## Finding the shear strain between [0001] and [11-20] that gives GaIn3O6 (R3) the wanted mean nearest-neighbour distance

The question for GaIn3O6 (R3) is which shear strain between [0001] and [11-20] puts its mean nearest-neighbour distance at 2.069 Å, allowing 0.001 Å either way. We find out with PBE calculations in VASP. Only the settings 0, +1.2, +2.4 and +3.6 % were available for the calculations.

Our first run is at 0 %, and it comes out at 2.077 Å. Our first run used the outermost setting there is, and the value it gave is too high. That leaves just one side to explore, so we move on to +1.2 %, which yields 2.076 Å. Still short of the target after a step in the right direction, we move on to +2.4 % and get 2.072 Å. A linear estimate from the last two runs puts the target near +3.3 %, so we run at +3.6 %, the closest setting available, and get 2.069 Å. With this result inside the tolerance, we can stop the search.